The density of crystals of four elements and the search for a match

Can one of 11 crystals of four elements reach a density of 6.506 g/cm³? A match within 0.200 g/cm³ counts. We test candidates one after another with PBEsol, run in Quantum ESPRESSO.

One property is known from the start: the mean atomic mass. The table lists it for every candidate.

| candidate | mean atomic mass (u) |
|---|---|
| Zn3CdSe2S2 (P3m1) | 66.33 |
| ScAl2InO6 (P-3m1) | 30.97 |
| InGaZnO4 (R3m) | 44.85 |
| Na2PClO8 (P3) | 20.03 |
| Ca2TaBiO6 (P2_1/c) | 56.61 |
| BaNbAl2O6 (I-42m) | 38.02 |
| AlGaOs4O8 (F-43m) | 70.40 |
| TaMnAlCo (F-43m) | 80.45 |
| HfSi2GeO8 (Cmm2) | 36.27 |
| Zr4HfV2N7 (Cm) | 53.09 |
| SrMoSnO6 (P312) | 44.25 |

For crystals of four elements, earlier results point one way. When the mean atomic mass is higher, the density is mostly higher too. That helps decide which candidate to try.

The first candidate is SrMoSnO6. Its density comes out at 5.123 g/cm³. That is too low. So the next crystal should have a higher mean atomic mass. We pick Zr4HfV2N7, with 53.09 u. It gives 8.134 g/cm³. Draw a straight line through the last two points. It reaches the target at a mean atomic mass of roughly 48.31 u. InGaZnO4, at 44.85 u, is the closest match left. It gives 6.395 g/cm³. That is close enough to 6.506 g/cm³. The search among the crystals ends here.